The task is to find the share of Pt replaced by Ni at which TiPtGe (half-Heusler) has a shear modulus of 22.12 GPa, to within 0.60 GPa. Each run uses SevenNet-0 in SevenNet. Runs can only be done at 0, 25, 50, 75 and 100 %. Nothing in between is available.

A first run at 50 % gives a value of 24.84 GPa. With the value too high and no trend from one run, the next calculation at 100 % gives 33.37 GPa. A straight line through the two latest runs crosses the target at about 34 %. The run at 25 %, nearest to this, gives 24.53 GPa. A straight line through the last two runs reaches the target at about 5 %. The nearest available setting is 0 %, which gives 21.70 GPa. The target of 22.12 GPa is met within the tolerance, and the search finishes after four runs.